### TlPbI2Br (Pmmm): adjusting pressure to reach a set minimum direct gap

We looked for the pressure at which TlPbI2Br (Pmmm) has a minimum direct gap of 1.732 eV, to within 0.007 eV, using r2SCAN in GPAW. The possible settings were 0, 0.5, 1, 1.5 and 2 GPa, and runs were restricted to these.

At 2 GPa, the first calculation gave 1.642 eV.

After the first run at the end of the range gave too low a value, the only settings left were on one side of it. We ran 1.5 GPa next. The result was 1.670 eV.

A linear estimate from the last two runs gave about 0.39 GPa. At 0.5 GPa, the nearest available setting, the result was 1.736 eV.

With that, the target was met and the search was closed.